Among 10 crystals of three elements, we look for a mean nearest-neighbour distance of 2.4578 Å within 0.0400 Å. Candidates are run one after another with PET-OMat-S in UPET 0.3.1.

The candidates and their known mean atomic masses are as follows.

| candidate | mean atomic mass (u) |
|---|---|
| Ta2NbC3 (P-3m1) | 81.8 |
| LaMn4In8 (I4/mmm) | 98.2 |
| LaGePb (P-6m2) | 139.6 |
| Ti2Ta3C5 (C2/m) | 69.9 |
| Sr3Mg3N4 (P2/m) | 39.2 |
| ScAlO3 (I4/mcm) | 24.0 |
| VTlO3 (R3m) | 60.7 |
| Mg3MnO4 (Pm-3m) | 24.0 |
| TiGaSb (Fdd2) | 79.8 |
| Ga7Sb6As (R3m) | 92.4 |

Among crystals of three elements, a higher mean atomic mass has mostly gone with a larger mean nearest-neighbour distance in earlier results, and the search uses this as a guide.

1. A first run on LaMn4In8 yields 2.8237 Å.
2. With the result too high, we turn to VTlO3, which has a lower mean atomic mass (60.7 u). Result: 1.9341 Å.
3. A straight line through the last two results puts the target at a mean atomic mass of about 82.8 u. Of the candidates left, Ta2NbC3 comes nearest with 81.8 u, and it gives 2.2302 Å.
4. The linear estimate from the last two results is a mean atomic mass of about 98.0 u. Ga7Sb6As, with 92.4 u, is nearest among those left and gives 2.6447 Å.

A mean atomic mass between 81.8 u and 92.4 u is what the results so far and the search rule ask for. None of the untried candidates has one, so the search closes without a hit. The nearest value was 2.6447 Å, for Ga7Sb6As.